Which pressure yields a net spin moment per atom of 0.57 μB (within 0.01 μB) for LaFeO3 (R-3c)? We answer with PBEsol calculations in CP2K. Runs are possible at 0, 4, 8 and 12 GPa, and at no other setting.

We start at 0 GPa and obtain 0.68 μB. The run at the extreme setting returns a value above the target. This leaves settings on one side only, and the next candidate there is 4 GPa. It yields 0.61 μB. A straight line through the last two runs reaches the target at about 6.3 GPa. The nearest available setting, 8 GPa, gives 0.59 μB. A linear estimate puts the target at about 12.0 GPa. The closest available setting is 12 GPa, which yields 0.57 μB. That is close enough to the target 0.57 μB, and the search ends. It takes four runs in total.